Which of 12 crystals of space group C2 comes to a minimum direct gap of 0.73 eV, within 0.10 eV, is found by calculating the candidates one after another with PBE in VASP 6.6.1.

Previous calculations have established the volume per atom of every candidate. These values are collected in the following table.

| candidate | volume per atom (Å³) |
|---|---|
| Zr2GeO6 | 21.63 |
| SiGe2SnO8 | 16.40 |
| MgSc6HfO12 | 14.19 |
| Mg2SiSnP4 | 23.26 |
| ZnHg2Te3 | 31.78 |
| Li2Al2TeSe3 | 25.32 |
| Cu4SiCO6 | 14.76 |
| Na2TaNbO6 | 13.99 |
| K6TaNbSe16 | 31.77 |
| Si3Ge3N8 | 10.65 |
| Li4SiCO6 | 10.63 |
| Al2Au2TeSe3 | 26.44 |

Among crystals of space group C2, a larger volume per atom has mostly gone together with a smaller minimum direct gap in earlier results, and the search makes use of this.

Starting with Al2Au2TeSe3, we find a minimum direct gap of 0.92 eV.

This is too high, so the next candidate should have a larger volume per atom: K6TaNbSe16, with 31.77 Å³. It gives 0.72 eV.

The value now falls within the accepted range around the target, so this is the crystal the search was after.